We sought, among 15 crystals that contain bromine, a crystal with a band gap of 3.523 eV, within 0.200 eV. The band gap was calculated for one candidate at a time with PBE in VASP.

For reference, the values of formation energy obtained in earlier calculations are summarised below for all candidates.

| candidate | formation energy (eV/atom) |
|---|---|
| NaBr (P6_3/mmc) | −1.6195 |
| Al2GaBr9 (P-3m1) | −0.7434 |
| In3I2Br (P-6m2) | −0.6107 |
| CsBa2AsBr2 (P-6m2) | −1.6291 |
| Nb3As3IBr2 (Cm) | −0.3429 |
| Cs4IBr3 (Im-3m) | −1.7757 |
| Cu2BrCl (Cm) | −0.3609 |
| RbCaIBr2 (Pmma) | −1.9040 |
| ZrBrCl (P4/nmm) | −0.8522 |
| Cs2SnI3Br2Cl (Fmm2) | −1.2264 |
| Na6BrCl5 (Cmmm) | −1.7969 |
| KScBr4 (Cmmm) | −1.7886 |
| Na2BrF (P4/mmm) | −1.9914 |
| Pd2BiAsBr2 (P2_1) | −0.2320 |
| Cd4CBr4 (I4/mmm) | −0.1138 |

Earlier results for crystals that contain bromine show that those with a higher formation energy mostly have a smaller band gap, and this trend was used to guide the choice of candidates. Starting with In3I2Br, the calculated band gap is 1.098 eV. As the result falls short of the target, we turned to CsBa2AsBr2, whose formation energy is lower (−1.6291 eV/atom). The calculated value is 1.011 eV. The result for CsBa2AsBr2 moved away from the target, contrary to the rule of thumb, so the formation energy is evidently not the only factor. Since the result is too low, a candidate with a lower formation energy was selected, namely Na2BrF (−1.9914 eV/atom), which gives 4.468 eV. A straight line through the last two results puts the target at a formation energy of about −1.8924 eV/atom. Of the remaining candidates, RbCaIBr2 comes closest (−1.9040 eV/atom), and it gives 3.525 eV. This crystal is therefore the one sought, and the search ends here.